The mean nearest-neighbour distance of Cd4Te2SeS (Amm2) depends on the share of Cd replaced by Zn. Target: 2.45 Å, tolerance 0.01 Å. Each run is a PBEsol calculation in VASP. The run grid is fixed at 0, 25, 50, 75 and 100 %. Points between these settings cannot be run.

We begin at 0 % and get 2.64 Å.

Too high on the first run, which used an end setting. The remaining settings all lie on one side. Next: 50 %. Result: 2.51 Å.

The last two points, joined by a straight line, hit the target near 73 %. Next run: 75 %. Result: 2.48 Å.

By a straight line through the last two results, the target lies at about 100 %. Closest setting: 100 %. It gives 2.45 Å.

This is within the tolerance. The search ends after four runs.